The task is to find, among 11 crystals of space group Amm2, a crystal whose maximum zone-centre phonon frequency without LO shift is 280.44 cm⁻¹ to within 20.00 cm⁻¹. Candidates are computed one by one with PET-OMAD-S in UPET 0.3.1. Earlier calculations give the following values of volume per atom for the candidates.

\begin{tabular}{lr}
\hline
candidate & volume per atom (Å³) \\
\hline
ScHfGa2Mo2 & 17.081 \\
ZrHfTi2N2 & 13.682 \\
In2Cu3Ge & 16.271 \\
YSc3In2N6 & 12.209 \\
CuSbS2 & 18.440 \\
Na4Au2SeC & 20.114 \\
TiSi3C4 & 11.029 \\
Be7HgTe2Se6 & 19.382 \\
KNbO3 & 12.868 \\
Ti3Nb3Si4 & 15.181 \\
ZrSi3C4 & 11.806 \\
\hline
\end{tabular}

In earlier results for crystals of space group Amm2, candidates with a larger volume per atom have mostly had a lower maximum zone-centre phonon frequency without LO shift, which points the search in a useful direction. The search begins with YSc3In2N6, which gives 589.20 cm⁻¹. To bring the value down, we pick ScHfGa2Mo2, whose volume per atom of 17.081 Å³ is larger. This yields 317.61 cm⁻¹. A linear estimate based on the last two results suggests a volume per atom of about 17.748 Å³. We therefore calculate CuSbS2, whose volume per atom of 18.440 Å³ is the nearest remaining, and find 282.68 cm⁻¹. Since the result lies within the tolerance, this is the crystal sought and no further candidates need checking.